Which of 14 indium vacancies has a defect formation energy of 5.933 eV within 0.200 eV? Candidates are calculated one at a time with SevenNet-0 in SevenNet 0.13.0. Known outward shifts of the neighbours of the candidates, from earlier calculations, are as follows.

| candidate | crystal structure | defect | mean outward shift of neighbours (Å) |
|---|---|---|---|
| AlInO3 | R32 | In vacancy, cell of 39 atoms | 0.131 |
| InAgS2 | I-42d | In vacancy, cell of 31 atoms | −0.239 |
| Sc2AlInO6 | R3 | In vacancy, cell of 39 atoms | 0.145 |
| GaInSb2 | R3m | In vacancy, cell of 27 atoms | −0.366 |
| In4Au | I4/mmm | In vacancy (12-fold site), cell of 24 atoms | −0.019 |
| ScAl2InN4 | P3m1 | In vacancy, cell of 31 atoms | 0.114 |
| Ga2InN3 | P6_3mc | In vacancy, cell of 35 atoms | 0.055 |
| In3Sb2As | P3m1 | In vacancy (next to 3 As and 1 Sb), cell of 23 atoms | −0.195 |
| InBO3 | R-3c | In vacancy, cell of 39 atoms | 0.130 |
| ScInN2 | R-3m | In vacancy, cell of 31 atoms | 0.119 |
| In2Ni9Sb | P4/mmm | In vacancy, cell of 47 atoms | −0.130 |
| Al2In5N7 | C2 | In vacancy (site 1 of 3), cell of 27 atoms | 0.167 |
| MnInNi2 | Heusler | In vacancy, cell of 31 atoms | −0.259 |
| GaIn3As4 | Cm | In vacancy (site 3 of 3), cell of 31 atoms | −0.351 |

The choice of candidate follows a trend seen in earlier results for indium vacancies. There, a larger outward shift of the neighbours mostly comes with a higher defect formation energy. The first candidate is the In vacancy in ScInN2, with a defect formation energy of 1.377 eV. Since the value falls short of the target, the In vacancy in Al2In5N7 is chosen next for its larger outward shift of the neighbours of 0.167 Å. Result: 5.920 eV. This crystal is the one sought. The search is complete.